Which of 13 films that contain sodium has an ionisation energy of 5.56 eV, within 0.20 eV? To find out, we run LAK calculations in VASP, one candidate per run. Just so it's clear where the structures come from, they had been relaxed with PBEsol beforehand, not with the method used for these values.

So we start from what earlier calculations give for the band gap of each candidate:

| candidate | crystal structure | film | band gap (eV) |
|---|---|---|---|
| Na2PS3(110) | C2/m | 11.1 Å | 3.52 |
| NaNO2(100) | Imm2 | 5.3 Å | 2.72 |
| NaZnP(100) | P4/nmm | 12.0 Å | 1.37 |
| NaAsBrF5(001) | – | 8 Å, Br at the surface | 3.74 |
| NaMgAs(001) | P4/nmm | 14.2 Å | 1.70 |
| NaAsF6(001) | – | 8 Å, F at the surface | 6.29 |
| Na3Bi(10-10) | P6_3/mmc | 4.7 Å | 0.22 |
| NaBiS2(11-20) | R-3m | 8.0 Å | 2.23 |
| Na2YBiS4(11-20) | – | 8 Å, Y at the surface | 3.15 |
| NaC(110) | I4_1/acd | 7.1 Å | 3.72 |
| Na2BiSbS4(11-20) | – | 8 Å, Sb at the surface | 2.21 |
| NaCl(110) | rock salt | 11.9 Å | 5.15 |
| NaBeAs(11-20) | P6_3/mmc | 7.6 Å | 2.15 |

Going by earlier results for films that contain sodium, those whose band gap is larger mostly have an ionisation energy that is higher. That steers the next pick. Our first calculation is for Na3Bi(10-10), which comes to 2.77 eV. The result lies below the target. The next candidate therefore has a larger band gap, namely NaBiS2(11-20) at 2.23 eV, and gives 4.98 eV. Taking a straight line through the last two results, the target lands at a band gap near 2.76 eV, so we try NaNO2(100), at 2.72 eV, and get 5.62 eV. So the search is over, since this crystal is the one being looked for.